## Film height of SrIF (single layer) as a function of share of Sr replaced by Ba, and where it meets the target

The question here is at which share of Sr replaced by Ba the film height of SrIF (single layer) reaches 6.331 Å, within 0.001 Å. I answered it with MACE-MPA-0 calculations in MACE 0.3.16. Keep in mind that we can run it at 0, 25, 50, 75 and 100 %, and at no other setting.

At 100 %, the first calculation gave 6.354 Å.

Next comes 50 %, with a result of 6.331 Å. The reason for this choice is that the first run, at an end of the available settings, gave a value that was too high, which leaves only one side open. That meets the target within the tolerance, so there was no need to go further. In all, the search used two runs.